Among 13 crystals of four elements, I wanted to find one with a bulk modulus of 128 GPa, allowing 6 GPa. Rather than calculating all of them, I computed the bulk modulus with r2SCAN in the unnamed code for one candidate after another. For each candidate I already have the volume per atom from previous calculations, which the following table lists.

<table>
<tr><th>candidate</th><th>structure</th><th>volume per atom (Å³)</th></tr>
<tr><td>GaIn2AsP2</td><td>Cm</td><td>24.640</td></tr>
<tr><td>ZnAg2SnS4</td><td>I-42m</td><td>22.918</td></tr>
<tr><td>Si2GeSn3N8</td><td>Cm</td><td>10.982</td></tr>
<tr><td>LiLuRhSb</td><td>F-43m</td><td>17.413</td></tr>
<tr><td>AlIn2AsP2</td><td>Cm</td><td>24.651</td></tr>
<tr><td>Cd2BiSbO6</td><td>R3</td><td>13.665</td></tr>
<tr><td>SiGe2Sn3N8</td><td>Cm</td><td>11.275</td></tr>
<tr><td>Ga6SbAsP4</td><td>C222</td><td>21.947</td></tr>
<tr><td>BaSrTi2O6</td><td>R3m</td><td>12.487</td></tr>
<tr><td>In2Ag2S3O</td><td>Pm</td><td>20.340</td></tr>
<tr><td>AlCoCuRu</td><td>P4mm</td><td>12.255</td></tr>
<tr><td>In6SbAsP4</td><td>C222</td><td>27.636</td></tr>
<tr><td>LiYRhSb</td><td>F-43m</td><td>18.137</td></tr>
</table>

Among crystals of four elements, a larger volume per atom has mostly gone together with a lower bulk modulus in earlier results, and I let this guide my choice.

1. The first candidate is LiYRhSb, with a bulk modulus of 104 GPa.
2. As the value is too low, I went on to LiLuRhSb, whose volume per atom of 17.413 Å³ is smaller. The calculation gives 110 GPa.
3. Too low. The next choice is therefore BaSrTi2O6, with a smaller volume per atom of 12.487 Å³. Its result is 130 GPa.

With this, I have found the crystal sought. The search took three runs.